For LuYO3 (P3m1), the biaxial strain in the (0001) plane giving a band gap of 4.07 eV within 0.01 eV is sought through PBEsol calculations in ABINIT. Within this study, simulations are restricted to -1, 0, +1 and +2 %.

The first run, at 0 %, gives 4.19 eV.

This is too high, and one run does not indicate the direction, so a second run at +2 % follows. It gives 4.07 eV. This value is within the tolerance, and the search stops here after two runs.